Search for the biaxial strain in the (0001) plane that gives BN (P6_3/mmc) a target band gap

At which biaxial strain in the (0001) plane does the band gap of BN (P6_3/mmc) come to 3.25 eV, within 0.01 eV? Calculations with GFN1-xTB, run in tblite, are used to answer this. The available settings are limited to -1.5, -0.75, 0, +0.75 and +1.5 %.

A first run at -0.75 % gives 3.42 eV. This is too high. With one run, the direction is not yet known, so a second run is made at 0 %, giving 3.35 eV. A straight line through the two latest results meets the target at about +1.07 %. The setting +0.75 % is taken as nearest and gives 3.28 eV. Not far enough yet. Continuing in the same direction, the run at +1.5 % gives 3.21 eV. No setting meets the target. The results for the neighbouring settings +0.75 % and +1.5 % bracket 3.25 eV, yet both fall outside the tolerance. +0.75 % comes closest, at 3.28 eV. A straight line between the two results reaches the target near +1.07 %.